The task is to find out at which biaxial strain in the (110) plane the volume per atom of V (bcc) equals 13.18 Å³, within 0.01 Å³, using calculations with MACE-MPA-0 in MACE. One practical point before we go on: calculations can be done only at -0.75, 0, +0.75 and +1.5 %.

For a start, we try 0 %, which gives 13.22 Å³. The value so far is too high. Since stretching a crystal usually gives it more volume, the next run uses -0.75 %, and it gives 13.18 Å³. This result is within the tolerance, and we are done after two runs.